## Which pressure gives the wanted volume per atom for LiLaHfTiO6 (F-43m)

Target: a volume per atom of 12.084 Å³ for LiLaHfTiO6 (F-43m), within 0.030 Å³. The setting to vary is the pressure. All runs use PBE in VASP. The search is limited to 0, 2.5, 5 and 10 GPa. Runs cannot be made at any other setting.

The opening run uses 2.5 GPa. It yields 12.539 Å³. The value so far is too high. It is known that pressure lowers the volume per atom. The next setting is therefore 5 GPa. It gives 12.377 Å³.

A straight line through the last two runs reaches the target at about 9.5 GPa. The nearest available setting is 10 GPa. It gives 12.082 Å³. The target is met at 10 GPa, with 12.082 Å³. In all, three runs were made.